### Finding a crystal with a wanted band gap among crystals that contain strontium

Among 12 crystals that contain strontium, I looked for one with a band gap of 2.490 eV, within 0.100 eV, calculating the band gap with revPBE in FLEUR for one candidate at a time. The structures were not relaxed in these calculations but had been relaxed with r2SCAN before.

The table below lists the mean atomic mass of each candidate, which was known beforehand:

```
candidate   structure  mean atomic mass (u)
Sr2ZrO4        I4/mmm                  47.2
SrCu2Sb2        P-3m1                  91.6
Sr2HfTiO6      P4/mmm                  49.8
SrZn2N2         P-3m1                  49.3
SrSe        rock salt                  83.3
SrZn2Sb2        P-3m1                  92.4
SrGa2          P6/mmm                  75.7
SrZn2P2         P-3m1                  56.1
RbSr3AsSe2     P4/mmm                  83.0
SrZn2Ge2       I4/mmm                  72.7
BaSrHf2O6       Fm-3m                  67.8
SrGaGeH          P3m1                  57.7
```

To choose the next candidate, I relied on earlier results for crystals that contain strontium: those with a higher mean atomic mass mostly show a smaller band gap. The first calculation, for SrZn2Ge2, gave 0.000 eV. This value is too low. A lower mean atomic mass was called for, so I chose Sr2ZrO4, at 47.2 u, which gave 3.277 eV. The last two results, taken on a straight line, point to a mean atomic mass of about 53.3 u. With 56.1 u, SrZn2P2 comes nearest of the remaining candidates, and its result was 0.888 eV. Joining the last two results by a straight line suggests a mean atomic mass of about 50.1 u. I took Sr2HfTiO6 (49.8 u), the nearest of those left, and obtained 2.514 eV. This is the crystal I was looking for, so the search ends here.